Using PBE in CP2K, we search for the thickness of a hydrogen-capped film with (010) faces at which the ionisation energy of SiGe (Ama2) lies within 0.03 eV of 4.56 eV. Before these calculations, the structures were relaxed with PBEsol, a different method. The setting cannot be varied freely here, because results can be obtained at 5.5, 11.1, 16.6 and 22.2 Å and at no other values.

Our first run is made at 5.5 Å, and it gives 5.30 eV. The first run sat at the very edge of the available settings, and its value came out too high. That leaves only one direction in which to move, so the next run uses 11.1 Å. The result is 4.83 eV. We are closer but not yet there, so we continue in the same direction to 22.2 Å, where we find 4.57 eV. The result is within the tolerance of the target, so we stop here, having made three runs.

To close the exercise, the table below summarizes each run in the sequence in which it was made.

| thickness (Å) | ionisation energy (eV) |
|---|---|
| 5.5 | 5.30 |
| 11.1 | 4.83 |
| 22.2 | 4.57 |